Calculations with PBE in Quantum ESPRESSO are used to find which of 11 crystals of the Cu3Au type reaches a Drude plasma energy of 5.43 eV, within 0.20 eV. We go through the candidates one by one. Earlier calculations provide a useful starting point. The table lists the Fermi velocity of every candidate.

```
candidate  mean Fermi velocity (×10⁵ m/s)
TaRh3                                 5.1
Zr3Hf                                 4.4
TaIr3                                 6.0
AgW3                                  6.2
ZrIr3                                 5.0
Cu3Au                                 8.5
Pt3Sn                                 3.0
Pt3Pb                                 2.9
TaCo3                                 2.6
Al3Ag                                12.9
TiPd3                                 2.4
```

In earlier results for crystals of the Cu3Au type, crystals with a higher Fermi velocity mostly show a higher Drude plasma energy. The choice of candidate follows this trend.

The search opens with TiPd3, whose Drude plasma energy turns out to be 2.54 eV.

Too low. To bring the value up, we move to a higher Fermi velocity. The next candidate is TaIr3 with 6.0 ×10⁵ m/s, and it gives 5.24 eV.

This is within the tolerance of the target, so this crystal is the one we were looking for.